### CoNi3Si8 (Pm-3m): the biaxial strain in the (110) plane that gives a wanted density

At which biaxial strain in the (110) plane does the density of CoNi3Si8 (Pm-3m) reach 4.92 g/cm³, within 0.01 g/cm³? Calculations with PBEsol in VASP answer this. The calculations are limited to -0.8, 0, +0.8 and +1.6 %.

First result: 4.97 g/cm³, at 0 %. The value so far is too high. Since stretching a crystal usually lowers its density, the next setting is +0.8 %, which gives 4.92 g/cm³. That is within tolerance, so no further run is needed. The search took two runs.